Which of these 12 films with (11-20) faces that contain nitrogen has an electron affinity of 5.1 eV, to within 0.1 eV? To find out, we calculate the electron affinity for one candidate at a time, using LDA in CP2K 2026.2. The atomic positions and cell shapes come from an earlier relaxation with PBEsol. Here are the candidates together with their band gaps, taken from earlier calculations.

```json
[
  {"candidate": "ScAlN2(11-20)", "crystal structure": "P3m1", "film": "8.3 Å", "band gap (eV)": 2.181},
  {"candidate": "ScGaN2(11-20)", "crystal structure": "R-3m", "film": "6.2 Å", "band gap (eV)": 1.093},
  {"candidate": "GaBSbN(11-20)", "crystal structure": "R3m", "film": "3.5 Å", "band gap (eV)": 1.452},
  {"candidate": "B2PN(11-20)", "crystal structure": "P3m1", "film": "8.6 Å", "band gap (eV)": 0.772},
  {"candidate": "AlN(11-20)", "crystal structure": "wurtzite", "film": "4.7 Å", "band gap (eV)": 2.108},
  {"candidate": "GaInAsN(11-20)", "crystal structure": "P3m1", "film": "5.6 Å", "band gap (eV)": 0.393},
  {"candidate": "GaInN2(11-20)", "crystal structure": "P3m1", "film": "5.0 Å", "band gap (eV)": 0.576},
  {"candidate": "AlBSbN(11-20)", "crystal structure": "R3m", "film": "6.8 Å", "band gap (eV)": 0.333},
  {"candidate": "HgSnN2(11-20)", "crystal structure": "P3m1", "film": "7.1 Å", "band gap (eV)": 0.201},
  {"candidate": "TiAlN2(11-20)", "crystal structure": "P3m1", "film": "6.3 Å", "band gap (eV)": 0.366},
  {"candidate": "GaAlN2(11-20)", "crystal structure": "P3m1", "film": "9.4 Å", "band gap (eV)": 2.348},
  {"candidate": "NaSnN(11-20)", "crystal structure": "P6_3mc", "film": "10.0 Å", "band gap (eV)": 0.714}
]
```

Earlier results for films with (11-20) faces that contain nitrogen show that those with a larger band gap mostly have a smaller electron affinity. We can use this to guide our choice among the candidates.

We begin the search with HgSnN2(11-20). The result is 5.6 eV. To bring the value down, a crystal with a larger band gap is needed. GaInN2(11-20), with a band gap of 0.576 eV, gives 5.1 eV. This falls within the tolerance, so the search is complete after two runs, and this crystal is our answer.